Which of 12 crystals of space group R-3m has a minimum direct gap of 1.986 eV, within 0.090 eV? I calculated the minimum direct gap for one candidate at a time, using PBE+D3(BJ) in VASP 6.6.1.

Below is the mean nearest-neighbour distance of each candidate, taken from earlier calculations.

| candidate | mean nearest-neighbour distance (Å) |
|---|---|
| MgAl2S4 | 2.2584 |
| Sc2Se3 | 2.6414 |
| MgCl2 | 2.4997 |
| Bi2Te3 | 3.1041 |
| Bi2S3 | 2.7774 |
| HfNCl | 2.3150 |
| GaCl | 2.6384 |
| PbBi6Te10 | 3.1151 |
| Y2Te2S | 2.9188 |
| LiICl2 | 2.3208 |
| As2Te2Se | 2.8053 |
| Tl2O | 2.5551 |

The choice of candidates rests on earlier results for crystals of space group R-3m: those with a larger mean nearest-neighbour distance mostly have a smaller minimum direct gap. For Y2Te2S, the first candidate, the result is 0.752 eV. That is too low, so the next candidate has a smaller mean nearest-neighbour distance: GaCl, at 2.6384 Å. It gives 2.009 eV. This crystal is the one being sought, so the search ends after two runs.